The question here is at which biaxial strain in the (11-20) plane the band gap of Al2O3 (R-3c) reaches 7.211 eV, within 0.020 eV. We answer it with r2SCAN calculations in the unnamed code. Runs can only be done at the following settings: -0.75, 0, +0.75 and +1.5 %.

The first result, at 0 %, is 7.137 eV. That falls short of the target. To see which way to go we need a second run, at +0.75 %, and it gives 6.994 eV. Wrong direction. We go to the other side instead, at -0.75 %, and get 7.224 eV. This falls inside the tolerance, so the search is finished. For reference, interpolation between the runs gives about -0.638 % for exactly 7.211 eV.